Picking one of the crystals of space group I4/m by its mean nearest-neighbour distance

Here we search 14 crystals of space group I4/m for a mean nearest-neighbour distance of 2.25 Å. The tolerance is 0.04 Å. We calculate one candidate after the other with PET-OMAD-S in UPET. We do not need to calculate the mean atomic mass. It is known for all candidates:

```
candidate  mean atomic mass (u)
Sr2CaMoO6                 40.73
YIn4N5                    61.82
Mg2CdWTe6                111.05
CdPb4Te5                 157.92
Zr5Te4                   107.39
Ti5Te4                    83.30
Hf5Te4                   155.87
KIr4O8                    72.00
Ni4Mo                     66.14
YAl4N5                    26.69
Hf5CN4                    96.05
Sr2ZrTiO6                 41.03
RbRu4O8                   47.52
ScAu4                    166.57
```

Earlier results for crystals of space group I4/m link the two properties: a higher mean atomic mass mostly comes with a larger mean nearest-neighbour distance. This holds for crystals of space group I4/m, and we use it to guide the choice.

First candidate: KIr4O8. Its mean nearest-neighbour distance is 2.05 Å.

The result is too low. We move to a higher mean atomic mass and take Hf5CN4 (96.05 u). It gives 2.24 Å.

This is the crystal we were looking for.